The aim was to find the strain along [100] under uniaxial stress at which the mean nearest-neighbour distance of ZrIn2F6 (C2/m) reached 2.1287 Å, within 0.0004 Å. Calculations with r2SCAN+SOC in the unnamed code were used. Runs were possible only at -2, -1, 0, +1 and +2 %.

At 0 %, the first run gave 2.1247 Å.
The value so far was too low. Since stretching a crystal usually moves its atoms apart, the next run used +1 %, which gave 2.1277 Å.
The last step went the right way but not far enough, so the next run was at +2 %. It gave 2.1287 Å.
The result fell inside the tolerance, so no further runs were made. The search took three runs.